Looking for the biaxial strain in the (001) plane that gives SrCa2F6 (I4/mmm) the wanted in-plane stress

Goal for SrCa2F6 (I4/mmm): find the biaxial strain in the (001) plane at which its in-plane stress reaches 1.55 GPa, within 0.30 GPa. We calculate this with PBE in the unnamed code. The available settings are limited to -2, -1, +1 and +2 %, and the answer must be sought among these.

Starting point −2 %, result −3.26 GPa. With the value too low and knowing that more stretching needs more tensile stress, we step over to −1 %. That run gives −1.58 GPa. Drawing a straight line through the last two points puts the target near +0.9 %. So next is +1 %: 1.49 GPa. That is within the tolerance, so the search stops here after three runs.